Question: at which strain along the line at right angles to a shortest lattice vector under uniaxial stress does the minimum direct gap of Sc2Te2Se (single layer) come to 1.44 eV, within 0.01 eV? I answer it with r2SCAN calculations in VASP 6.6.1. All structures had been relaxed with PBE first. I can only run the calculation at 0, +1, +2 and +3 %.

First run, at +2 %: 1.35 eV.

That is below the target. I cannot yet tell the direction, so I run +1 % as well. Result: 1.40 eV.

A linear estimate gives about +0.2 %. I take 0 %, the nearest setting, and get 1.44 eV.

That is within the tolerance, so I stop here.